At what biaxial strain in the (0001) plane does the effective hole mass of K3Sb2Cl9 (P321) reach 0.89 mₑ, within 0.01 mₑ? To be settled by r2SCAN calculations in VASP 6.6.1. Possible settings for the runs: -3, -1.5, 0, +1.5 and +3 % only.

At 0 % the result is 0.81 mₑ. The value is too low, but a single run gives no direction. Tried +3 % next and got 0.78 mₑ. Reversed direction after a step the wrong way. The run at -1.5 % gives 0.84 mₑ. Not there yet, though the trend is right. The run at -3 % gives 0.89 mₑ. This is close enough to 0.89 mₑ, so the search ends here, after four runs.